At what strain along [001] under uniaxial stress does the density of ZrN (rock salt) come to 7.41 g/cm³, within 0.01 g/cm³? This is settled by calculations with GPAW using rSCAN. Only the settings -2.4, -1.6, -0.8 and 0 % are accessible to the calculations, which restricts the comparison to these points.

The opening run is made at 0 % and returns 7.31 g/cm³.
The result so far was too low, and since stretching a crystal usually lowers its density, the next run used -0.8 %, which gave 7.35 g/cm³.
Since the change so far is in the right sense but too small, the calculation is repeated further along at -1.6 % and yields 7.38 g/cm³.
A linear estimate based on the two latest runs gives roughly -2.40 %, and the calculation at the closest available setting, -2.4 %, returns 7.42 g/cm³.
This value is within the tolerance of the target, so no further runs were needed, and the search was complete after four runs.